This study searches for the pressure that brings the lattice parameter c of SiGe2SnO8 (Imm2) to 5.8161 Å, to within 0.0030 Å, using r2SCAN calculations in VASP. Runs can be performed at 0, 4, 8 and 12 GPa, and at no settings in between.

The search begins at 12 GPa, with a result of 5.7835 Å. At this point the result is too low. It is known that pressure usually shortens the lattice parameters. This points the search toward 4 GPa, where the value is 5.8175 Å. This meets the target of 5.8161 Å within the tolerance, so the search stops after two runs. Between the runs, the value would equal 5.8161 Å exactly at roughly 4.33 GPa, by interpolation.